### Tuning the lattice parameter b of Co3NiSi8 (Cmmm) by share of Si replaced by Ge

Search for the share of Si replaced by Ge that brings the lattice parameter b of Co3NiSi8 (Cmmm) to 10.769 Å, within 0.004 Å. The values are calculated with SevenNet-l3i5 in SevenNet. The calculations can be done at 0, 3.12, 6.25 and 12.5 % and at no other setting.

The search begins at 0 %, with a result of 10.732 Å. A value that is too low at an end setting leaves one direction open. The search takes that direction. 3.12 % gives 10.752 Å.

From the last two runs, a straight line puts the target at about 5.8 %. At 6.25 % the value is 10.772 Å. The run at 6.25 % gives 10.772 Å. This meets the target of 10.769 Å. The search took three runs.

Below is every run from the text above, in the order of calculation.

```
share replaced (%),b (Å)
0,10.732
3.12,10.752
6.25,10.772
```